Tuning the mean nearest-neighbour distance of Ni2PtRuGe4 (Pm) by biaxial strain in the (001) plane

At which biaxial strain in the (001) plane does the mean nearest-neighbour distance of Ni2PtRuGe4 (Pm) reach 2.442 Å, within 0.001 Å? MACE-MPA-0 calculations in MACE answer this. Calculations are limited to the settings -1.2, 0, +1.2 and +2.4 %.

Starting point: +2.4 %, giving 2.448 Å. So far the result is too high, and stretching a crystal usually moves its atoms apart. The search therefore moves to +1.2 % and obtains 2.442 Å. The result is close enough to 2.442 Å, and the search ends here.